Runs with PET-OMAD-S in UPET 0.3.1 were used to locate the pressure at which the lattice parameter c of ZnGeO3 (R-3) equals 13.7198 Å to within 0.0080 Å. Calculations can only be done at 0, 1.5, 3 and 4.5 GPa.

The first run, at 1.5 GPa, gives 13.7795 Å. So far the value is too high. The next setting follows from the fact that pressure usually shortens the lattice parameters, which points to 3 GPa. Its result is 13.7233 Å. This is close enough to 13.7198 Å, and the search ends after two runs.